Goal: among 15 crystals of space group I4/mmm that contain fluorine, find one with a formation energy of −2.4042 eV/atom (tolerance 0.0900 eV/atom). Each candidate is calculated separately in Quantum ESPRESSO 7.5 at the PBEsol level. From previous calculations, the mean nearest-neighbour distance of each candidate is listed below.

```
candidate,mean nearest-neighbour distance (Å)
K2CdCl2F2,2.36
Sr2Ti2Bi2OF2,2.42
Mg2CdPbF8,2.25
Ag5I4F,2.65
Ba2Fe2S2OF2,2.40
Na3Cl2F,2.49
Na2Li3F5,2.00
K2HgCl2F2,2.39
K2ZnCl2F2,2.24
Sr2Ti2As2OF2,2.35
K2MgCl2F2,2.24
Ba3In2O5F2,2.34
Ba2FeF6,2.27
Li5Br4F,2.38
Ag5Br4F,2.56
```

Guide for the choice: in earlier results for crystals of space group I4/mmm that contain fluorine, mean nearest-neighbour distance and formation energy mostly rise together.

First candidate: Li5Br4F, with a formation energy of −1.7766 eV/atom. The result is above target. Next comes Ba2FeF6, whose mean nearest-neighbour distance is smaller at 2.27 Å, and it gives −3.1892 eV/atom. On a linear estimate, the required mean nearest-neighbour distance is about 2.33 Å. The nearest remaining crystal, Ba3In2O5F2 with 2.34 Å, gives −2.5731 eV/atom. By a straight-line estimate the target lies at a mean nearest-neighbour distance of about 2.36 Å. Next is K2CdCl2F2 (2.36 Å), the closest left: −1.9973 eV/atom. To bring the value down, Sr2Ti2As2OF2 is chosen (mean nearest-neighbour distance 2.35 Å, smaller). Result: −2.4521 eV/atom. That matches. Search done after five runs.